Calculations with PBEsol, carried out in VASP 6.6.1, are used to find the strain along [001] under uniaxial stress at which Ni2PdPtSiGe3 (Pm) has a volume per atom of 14.184 Å³, to within 0.006 Å³. At settings other than -2.4, -1.6, -0.8 and 0 %, no runs could be done.

Starting at 0 %, one obtains 14.271 Å³. The current result is too high, and stretching a crystal usually gives it more volume. This fixes the side on which the next setting is chosen. At -1.6 % the calculation gives 14.200 Å³.

The direction was correct, the step too small. Continuing to -2.4 % gives 14.170 Å³. Between the adjacent settings -2.4 % and -1.6 % the result passes the target of 14.184 Å³ without either value lying within the tolerance. The nearest result is that of -2.4 %, 14.170 Å³. Interpolating linearly, the target would be reached at about -2.03 %.